# Finding the pressure at which Mg2C3 (Pnnm) reaches a target lattice parameter c

To locate the pressure at which Mg2C3 (Pnnm) attains a lattice parameter c of 3.614 Å within 0.009 Å, we performed PBEsol calculations in GPAW 26.7.0 at several settings. The setup permits computations at 0, 3, 6 and 12 GPa, and no further settings are included in the series.

At 0 GPa, the starting point of the search, the result is 3.708 Å. As the current result is too high and pressure usually shortens the lattice parameters, the search continues on the side this indicates, with 3 GPa. That run gives 3.657 Å. Drawing a straight line through the two most recent results, we estimate that the target is reached near 5.5 GPa. We therefore run at 6 GPa, the closest available setting, and obtain 3.611 Å. Since this falls inside the tolerance, the search ends, after three runs in total.